### Solving for the pressure at which NaAuCl2 (Amm2) reaches a target density

The target is a density of 6.06 g/cm³ for NaAuCl2 (Amm2), within 0.03 g/cm³. The setting to vary is the pressure. Each run uses PBEsol in GPAW. The search is limited to the settings 0, 1, 2 and 3 GPa.

We start at 0 GPa. The result is 5.59 g/cm³.

The value so far is too low. We know that pressure raises the density. The next setting is therefore 2 GPa. It gives 6.06 g/cm³.

This is close enough. The search is complete after two runs.